## Which of the crystals of space group C2 has the wanted density

So here's the problem: of 14 crystals of space group C2, which one has a density of 3.620 g/cm³, to within 0.200 g/cm³? We'll compute the density one candidate at a time, with PBE in SIESTA 5.4.2.

The mean atomic mass of every candidate is known in advance, so here it is.

```
candidate   mean atomic mass (u)
Zn2SnO3                       50
Cd4CuAuSn4                   118
CuAuSn4Pb4                   156
AlBN2                         16
Ta2ZnO6                       58
Li2TaNbO6                     38
Al2GaIn2P5                    51
HfSi2O6                       37
Sc4N3F3                       28
CaZn2O3                       36
LaTa2AlS8                     65
Ti2SiGe3                      57
Zn2CdO3                       49
TiSi2O6                       22
```

We can lean on what is known for crystals of space group C2. There, those with a higher mean atomic mass have mostly shown a higher density, and this guides the choice. So we try Zn2SnO3 first, and the density is 5.628 g/cm³. Since that's too high, we look for a lower mean atomic mass. For AlBN2 the mean atomic mass is 16 u, and the result is 2.991 g/cm³. Fitting a straight line through the last two results gives a mean atomic mass near 24 u. We pick TiSi2O6, at 22 u, the nearest one left, and get 2.587 g/cm³. Against what the rule of thumb suggests, TiSi2O6 takes us further from the target, which shows the mean atomic mass isn't the whole story. Since that's too low, we look for a higher mean atomic mass. For Li2TaNbO6 the mean atomic mass is 38 u, and the result is 5.113 g/cm³. Using a straight line through the two latest results, we'd want a mean atomic mass of about 29 u. Among those left, Sc4N3F3 is nearest at 28 u, and its result is 3.528 g/cm³. This result falls within the tolerance, which makes this crystal the one being looked for.